At which pressure does the lattice parameter a of ZrHf (Cmmm) reach 3.187 Å, within 0.002 Å? We answer this with calculations using RPBE in VASP. The available settings are 0, 1.5, 3 and 4.5 GPa, and runs can only be done at these values.

The calculation at 1.5 GPa comes first and gives 3.217 Å.

The current result is too high. We can use what we know, namely that pressure usually shortens the lattice parameters, to pick 3 GPa as the next setting. It gives 3.203 Å.

A straight line through the last two runs reaches the target at about 4.7 GPa. The nearest setting available is 4.5 GPa, and it gives 3.188 Å.

We have hit the target of 3.187 Å closely enough, so no more runs are needed. In total the search took three runs.